# Finding the pressure that gives ZrGeO4 (I-4m2) a target band gap

Here we search for the pressure that brings the band gap of ZrGeO4 (I-4m2) to 3.341 eV within 0.010 eV, using PBEsol in VASP. Keep in mind that runs are possible only at 0, 2, 4, 6 and 8 GPa.

We start at 0 GPa and obtain 3.071 eV. The first run used a setting at one end of the range, and its value came out too low. That leaves only settings on one side, so the next run uses 4 GPa, which gives 3.226 eV.

That step helped but did not reach the target, so we continue to 6 GPa and get 3.300 eV. The linear estimate from the two latest results is about 7.1 GPa. The closest setting to that is 8 GPa, which gives 3.371 eV. Here the search ends without a match. The results for 6 GPa and 8 GPa lie on either side of 3.341 eV, and both are outside the tolerance. The better of the two is 8 GPa, at 3.371 eV. Linear interpolation puts the target at about 7.2 GPa.